This page records a search among 13 crystals of space group P4/mmm that contain oxygen for a bulk modulus of 161.2 GPa, within 2.0 GPa. Each candidate is calculated in turn with SevenNet-0 in SevenNet. From earlier calculations, the following values of formation energy are available for the candidates:

| candidate | formation energy (eV/atom) |
|---|---|
| BaSrRu2O6 | -1.7634 |
| Sr2RuSnO6 | -1.9810 |
| TiCdSO2 | -1.7171 |
| LiInO | -1.1452 |
| ZrHfPb2O6 | -2.4945 |
| NaLaHf2O6 | -3.2905 |
| BaSr2Nb3O9 | -2.7960 |
| Sr2HfTiO6 | -3.2769 |
| Ba2TiRuO6 | -2.4561 |
| SrZrAl2O6 | -2.9355 |
| CaZrAl2O6 | -2.9280 |
| BaZrAl2O6 | -2.8680 |
| BaCaRu2O6 | -1.7248 |

For crystals of space group P4/mmm that contain oxygen, earlier results indicate that the bulk modulus is mostly lower when the formation energy is higher. This trend was applied when selecting candidates. The search is started with BaCaRu2O6. Its bulk modulus is found to be 151.0 GPa. Too low a value is found, so the search moves to a lower formation energy. For Sr2RuSnO6, with -1.9810 eV/atom, 143.3 GPa is obtained. With Sr2RuSnO6, the result moved away from the target instead of toward it. The formation energy is evidently not all that counts, and further candidates are tried. With the result below the target, Ba2TiRuO6 is calculated next, as its formation energy of -2.4561 eV/atom is lower. This yields 149.9 GPa. Following a straight line through the last two results, a formation energy of about -3.2695 eV/atom should fit. Sr2HfTiO6, with -3.2769 eV/atom, is the nearest remaining and gives 167.5 GPa. The linear estimate from the last two results is a formation energy of about -2.9831 eV/atom. The remaining candidate nearest to that is SrZrAl2O6, at -2.9355 eV/atom, and it gave 200.6 GPa. For SrZrAl2O6, the value moved away from the target, contrary to the rule of thumb. The formation energy is therefore not the only factor, and the search goes on. With the result above the target, ZrHfPb2O6 is calculated next, as its formation energy of -2.4945 eV/atom is higher. This yields 161.9 GPa. This crystal is therefore the one that was sought, and the search ends after six runs.